## Computational screening of films with (110) faces that contain chlorine by electron affinity

We seek, among 9 films with (110) faces that contain chlorine, a crystal whose electron affinity equals 1.172 eV to within 0.080 eV. Each candidate is computed in turn with r2SCAN in VASP.

Previously calculated values of the mean nearest-neighbour distance for all candidates are collected in the table that follows.

```
candidate,crystal structure,film,mean nearest-neighbour distance (Å)
Rb2ICl(110),P4/mmm,11.7 Å,3.467
Cs2NaInCl6(110),Fm-3m,14.8 Å,2.757
TlCl(110),rock salt,11.2 Å,3.102
SrCl2(110),fluorite,17.1 Å,2.977
SrCaPCl(110),P4/mmm,12.1 Å,2.879
KCl(110),CsCl type,13.2 Å,3.240
LiCl(110),rock salt,3.6 Å,2.293
CuCl(110),zinc blende,3.8 Å,2.221
CsTlICl(110),P4mm,3.4 Å,3.152
```

Within films with (110) faces that contain chlorine, previous results link a larger mean nearest-neighbour distance mostly to a smaller electron affinity. The next candidate is chosen with this in mind.

For LiCl(110), the first candidate, the calculated electron affinity is 1.321 eV. Since the value is too high, Cs2NaInCl6(110) is tried next, having a larger mean nearest-neighbour distance of 2.757 Å. It yields 3.670 eV. With Cs2NaInCl6(110), the rule of thumb based on mean nearest-neighbour distance fails, and the result moves away from the target. The search continues. A larger mean nearest-neighbour distance is needed, and Rb2ICl(110) (3.467 Å) is calculated next, returning 1.172 eV. With this, the crystal sought is found after three runs.